Using VASP with G0W0@PBE, we calculate the band gap of 9 crystals that contain boron, one at a time, until one reaches 1.634 eV within 0.200 eV. The geometries used here come from earlier relaxations with PBEsol.

Each candidate's mean atomic mass is already available, as shown below.

\begin{tabular}{lr}
\hline
candidate & mean atomic mass (u) \\
\hline
AlB2P3 (I-4m2) & 24 \\
GaBP2 (R3m) & 36 \\
Sr2BBrN2 (R-3m) & 49 \\
InBO3 (R-3c) & 35 \\
Al2GaBSb4 (Pmm2) & 78 \\
Sc2BN3 (Immm) & 24 \\
AlB3N4 (P-43m) & 14 \\
AlGaBAs3 (P3m1) & 55 \\
MgZrB2O6 (R-3) & 23 \\
\hline
\end{tabular}

Since earlier results for crystals that contain boron mostly pair a higher mean atomic mass with a smaller band gap, we choose candidates accordingly. Sr2BBrN2 comes first, and its band gap is 3.951 eV. The value is above the target. The next candidate should have a higher mean atomic mass. Al2GaBSb4 has 78 u, and it gives 0.563 eV. The result is below the target. Next is AlGaBAs3, with a lower mean atomic mass of 55 u, giving 0.874 eV. No crystal matching the target of 1.634 eV was found. Following the search rule, the results point to a mean atomic mass between 49 u and 55 u, yet no untried candidate lies in that interval. The closest result was for AlGaBAs3, at 0.874 eV.